Goal: a Drude plasma energy of 6.40 eV, within 0.10 eV, among 12 crystals of three elements. Method: r2SCAN in the unnamed plane-wave code, applied to one candidate after another. The geometries come from an earlier relaxation with PBEsol. The Fermi velocity of every candidate is known from earlier calculations. Here they are.

| candidate | structure | mean Fermi velocity (×10⁵ m/s) |
|---|---|---|
| NiCu2Pt | F-43m | 2.72 |
| InAuPd | half-Heusler | 10.18 |
| Ti2AlCu | I4/mmm | 3.33 |
| TaNbRu2 | P4/mmm | 4.34 |
| TiMoC | R3m | 2.72 |
| NbAlRu2 | P4/mmm | 4.79 |
| NiCu2Ag | I4/mmm | 6.18 |
| ZrAlCd2 | Heusler | 4.35 |
| TiNbRu2 | P4/mmm | 3.73 |
| InAgAu | half-Heusler | 11.68 |
| TaSiB2 | R-3m | 6.02 |
| ZrAlCu2 | Heusler | 7.77 |

Among crystals of three elements, a higher Fermi velocity mostly goes with a higher Drude plasma energy. Earlier results show this. It guides which candidate to try next.

1. We start with TiMoC. The result is 3.37 eV.
2. The last result is too low. So the next candidate has a higher Fermi velocity: InAuPd, at 10.18 ×10⁵ m/s. It gives 7.65 eV.
3. Linear estimate from the last two results: Fermi velocity about 8.00 ×10⁵ m/s. Closest remaining candidate ZrAlCu2 (7.77 ×10⁵ m/s) gives 5.52 eV.

The search ends here without a match. From the results so far and the rule that guided the search, the wanted crystal should have a Fermi velocity between 7.77 ×10⁵ m/s and 10.18 ×10⁵ m/s. None of the untried candidates has a Fermi velocity in that range. The closest result was that of ZrAlCu2, at 5.52 eV.